Using PBEsol in GPAW, the mean nearest-neighbour distance is calculated for candidates from a set of 12 crystals of space group Cm, one after another, until one reaches 2.46 Å within 0.03 Å.

The mean atomic mass of each candidate is already known and is listed in the table below.

| candidate | mean atomic mass (u) |
|---|---|
| Si3GeSn | 55.12 |
| Al2InSbP2 | 58.75 |
| Ba3TiAl2O8 | 45.84 |
| Rb3Ge3I6BrCl2 | 92.43 |
| Al2In2AsN3 | 50.07 |
| Al5CuPt | 56.22 |
| Al3InO6 | 29.18 |
| Si6GeSn5 | 69.56 |
| MgZn2CdSeS3 | 55.33 |
| Si2GeC | 35.20 |
| TaNb3Bi2As2 | 128.43 |
| TaW2Mo2 | 148.11 |

Earlier results for crystals of space group Cm show that those with a higher mean atomic mass mostly have a larger mean nearest-neighbour distance. This guides the choice of candidates.

The first candidate is Al3InO6, whose mean nearest-neighbour distance comes out as 1.83 Å.

Since the result is below the target, a crystal with a higher mean atomic mass is chosen next. This is Rb3Ge3I6BrCl2, whose mean atomic mass is 92.43 u, and its result is 2.87 Å.

A straight line fitted to the previous two results reaches the target at a mean atomic mass of about 67.49 u. Of those not yet calculated, Si6GeSn5 (69.56 u) comes nearest and yields 2.46 Å.

Since this result is within the tolerance of the target value, the search among the candidates is complete.